**Searching crystals of space group P6_222 for a chosen transverse speed of sound**

Among 11 crystals of space group P6_222, we look for one with a transverse speed of sound of 4.15 km/s, within 0.10 km/s. We calculate candidates one by one with r2SCAN in the unnamed code.

Earlier calculations give the volume per atom of each candidate:

```
candidate,volume per atom (Å³)
NbPb2,23.2
VSi2,12.5
NbGe2,16.2
TaSi2,14.4
ZnTe,25.9
MoSi2,13.3
MoPb2,22.1
WSi2,13.3
MoSn2,19.5
WGe2,15.1
NbSi2,14.6
```

Among crystals of space group P6_222, a larger volume per atom mostly goes with a lower transverse speed of sound, according to earlier results. This guides our next pick.

We start with NbPb2, whose transverse speed of sound comes out at 2.03 km/s. Too low. A smaller volume per atom should help, so we try NbGe2 (16.2 Å³) and get 3.81 km/s. A straight line through the last two results puts the target at a volume per atom of about 14.9 Å³. Of the candidates left, WGe2 comes nearest (15.1 Å³), and it gives 3.00 km/s. WGe2 goes the wrong way. The rule of thumb fails here, and other factors besides the volume per atom matter. Since the value lies below the target, we move to a smaller volume per atom and take VSi2, at 12.5 Å³. It yields 5.86 km/s. Joining the last two results with a straight line, we expect the target near a volume per atom of 14.1 Å³. The nearest candidate left is TaSi2, with 14.4 Å³. It yields 4.15 km/s. This crystal meets the requirement, and we end the search.